Search over share of Mg replaced by Zn for a target volume per atom in Mg (hcp)

This section determines the share of Mg replaced by Zn at which Mg (hcp) has a volume per atom of 18.135 Å³, within 0.400 Å³, using PBE in the unnamed plane-wave code. Runs are restricted to 0, 12.5, 50, 75 and 100 %, and no intermediate settings can be computed.

Starting at 75 %, the calculation yields 16.293 Å³. The result falls short of the target. To find which way to move, a second run is made at 12.5 %, with 21.666 Å³. A straight line through the last two runs reaches the target at about 54 %. The nearest available setting is 50 %, which gives 17.991 Å³. That is close enough to 18.135 Å³, so the search stops after three runs.